The task: find the strain along [001] under uniaxial stress at which the transverse strain of FeNiPt2 (P4/mmm) comes to -0.8 %, within 0.1 %. The runs use EAM in LAMMPS. For this search, the available settings are -2, -1, +1 and +2 %. Values in between cannot be calculated.

First try: -2 %. This gives 0.9 %.

We know that a crystal that is stretched in one direction usually shrinks across it. The current value is too high. This points to -1 % as the next setting. The result is 0.4 %.

Next comes a linear estimate. The last two runs point to about +1.4 %. At +1 %, the closest setting, the result is -0.4 %.

Draw a straight line through the last two results. It hits the target at about +2.0 %. We run the nearest setting, +2 %, and get -0.8 %.

That is close enough to -0.8 %. The search stops after four runs.